## Log: screening crystals of space group P31m by shear modulus

I am searching 11 crystals of space group P31m for a shear modulus of 58.3 GPa, within 4.0 GPa, calculating one candidate at a time with PET-OMAD-S in UPET. Listing the volume per atom of each candidate, taken from calculations done before:

| candidate | volume per atom (Å³) |
|---|---|
| Al3Ga5InSb3As6 | 25.23 |
| Al6AsN5 | 11.97 |
| Al2Ga3InSb6 | 29.66 |
| Cd5HgTe6 | 34.32 |
| TaVCN | 9.85 |
| YGa3In2N6 | 13.79 |
| Sr3Zn6Sb3AsP2 | 23.36 |
| GaIn5N6 | 14.76 |
| Ta5NbC3 | 13.63 |
| Zn3Hg3TeSe2S3 | 24.63 |
| LiAl3Ag2Te6 | 26.17 |

For crystals of space group P31m, earlier results suggest that when the volume per atom is larger, the shear modulus is mostly lower. That guides my next pick.

1. The first candidate is Zn3Hg3TeSe2S3, and its shear modulus comes out as 19.2 GPa.
2. Below target. Next candidate: GaIn5N6, volume per atom 14.76 Å³, which is smaller. It gives 57.5 GPa.

That matches 58.3 GPa within tolerance, so I have my crystal.